Which of 12 crystals of space group I4/mmm that contain nitrogen has a density of 5.98 g/cm³, within 0.20 g/cm³? Calculations with PET-OMAD-S in UPET answer this, one candidate at a time.

Each candidate's mean atomic mass is known beforehand, as the following table shows.

| candidate | mean atomic mass (u) |
|---|---|
| SrN2 | 38.5 |
| LaSc3N4 | 41.2 |
| Y3InN4 | 54.7 |
| Ba2CaN2 | 68.6 |
| YAl2GaN4 | 33.6 |
| HfTi2N3 | 52.7 |
| Nb4N3 | 59.1 |
| Zr2Hf2NbN5 | 70.2 |
| Al2InN3 | 35.1 |
| Ca2ZnN2 | 34.7 |
| Ba2CdN2 | 83.0 |
| Sr2HgN2 | 80.8 |

Previous calculations on crystals of space group I4/mmm that contain nitrogen indicate that the density is mostly higher where the mean atomic mass is higher. This relation, limited to crystals of space group I4/mmm that contain nitrogen, is used to choose the next candidate. For the first candidate, Ba2CaN2, the density is found to be 4.52 g/cm³. Being too low, this points towards a higher mean atomic mass. The candidate Ba2CdN2, with a mean atomic mass of 83.0 u, gives 5.86 g/cm³. The value lies within the tolerance, so this is the crystal the search was meant to find.